PdPtSiGe (Pm): which biaxial strain in the (001) plane gives a volume per atom of 15.23 Å³, to within 0.03 Å³? Calculations with PBEsol in VASP 6.6.1 should answer this. Only -2, -1, 0, +1 and +2 % can be run, and nothing else is available.

Starting at 0 % gives 15.38 Å³.

The result is too high, and stretching a crystal usually gives it more volume. Moved to −1 % accordingly, which gives 15.23 Å³. Target reached: −1 % gives 15.23 Å³. Search finished after two runs.